We want the biaxial strain in the (001) plane at which the volume per atom of YIn4N5 (I4/m) reaches 13.14 Å³, within 0.02 Å³. PET-MAD-S 1.6 calculations in UPET answer this. We restrict the search to the settings we can compute, which are -1.5, -0.75, 0, +0.75 and +1.5 %.

The first run, at -1.5 %, gives 12.80 Å³. Here stretching a crystal usually gives it more volume. Our result is too low, so 0 % is the sensible next step. It yields 13.02 Å³. We draw a straight line through the last two results. It hits the target near +0.82 %. We run at +0.75 %, the closest setting, and get 13.14 Å³. This lies within the tolerance of the target, so the search ends.